Which of 14 crystals that contain indium has a volume per atom of 23.05 Å³, within 0.70 Å³? We calculate the volume per atom for one candidate at a time, with LDA in the unnamed plane-wave code.

Each candidate's mean atomic mass is known in advance. It is listed below.

```
candidate            mean atomic mass (u)
Ga2In2P3F3 (R3)                     51.90
Al3InSb4 (R3m)                      85.35
InAgO2 (P3m1)                       63.67
MgZnIn4O8 (F-43m)                   48.35
HfIn2CdO6 (P-6m2)                   61.65
InCo4Sn2Sb (I4/mmm)                 88.72
InCuO2 (P6_3/mmc)                   52.59
LiInO2 (P6_3/mmc)                   38.44
NbInO4 (Cmmm)                       45.29
Ga3InSbP3 (Pmm2)                    67.33
Ga3InSb4 (R3m)                     101.38
Sc2InN3 (P-3m1)                     41.13
InAlN2 (P-3m1)                      42.45
Al7In (R-3m)                        37.96
```

Earlier results hold a useful hint for crystals that contain indium. Those with a higher mean atomic mass tend to have a larger volume per atom. So the mean atomic mass guides the search.

1. We begin with Al3InSb4 and obtain 29.67 Å³.
2. This is too high. So we pick a crystal with a lower mean atomic mass: InAgO2, with 63.67 u. It gives 15.42 Å³.
3. This is too low. So we pick a crystal with a higher mean atomic mass: Ga3InSbP3, with 67.33 u. It gives 22.66 Å³.

The result is close enough to 23.05 Å³, and the search stops here.